At which share of S replaced by Se does the band gap of ZrSn2S6 (single layer) reach 0.666 eV, within 0.040 eV? We answer this with r2SCAN calculations in VASP. The setting can take the values 0, 16.7, 50, 83.3 and 100 %, and runs at intermediate settings are not possible.

At 83.3 %, the first result is 0.728 eV. Too high, but a single run does not tell us the direction. At 100 % the result is 0.639 eV. That meets the target of 0.666 eV within the tolerance. The search ends after two runs. Between the calculated points, 0.666 eV itself would fall at roughly 94.9 %.